Here the search runs over 9 crystals of three elements. The aim is a minimum direct gap of 5.740 eV, within 0.200 eV, and each candidate is calculated separately with HSEsol in VASP. Before these calculations were made, the structures were relaxed with PBEsol, a different method.

For every candidate the mean atomic mass is already known, and the table below lists it.

```
candidate         mean atomic mass (u)
MgGeO3 (R-3)                        29
Sc2AlN3 (P-3m1)                     26
Na6BiAs (P-6m2)                     53
TiPb2O4 (I4/mmm)                    75
In2AsP (P-4m2)                      84
CsNaF2 (P4/mmm)                     48
BiSbSe3 (Cc)                       114
NaBiS2 (R-3m)                       74
YAlN2 (Pm)                          36
```

For crystals of three elements, previous results indicate that the mean atomic mass and the minimum direct gap tend to move in opposite directions, those with a higher mean atomic mass mostly having a smaller minimum direct gap. We use this to pick candidates.

The search starts with BiSbSe3. Its minimum direct gap is 1.113 eV.

This is too low, so the next candidate should have a lower mean atomic mass: Na6BiAs, with a mean atomic mass of 53 u. It gives 0.266 eV.

Contrary to the rule of thumb, Na6BiAs lies further from the target. Evidently the mean atomic mass is not the whole story, and we continue. Since the value is too low, the next candidate is MgGeO3, with a lower mean atomic mass of 29 u. Its result is 5.868 eV.

Its result lies within the tolerance of the target, so this is the crystal sought, found after three runs.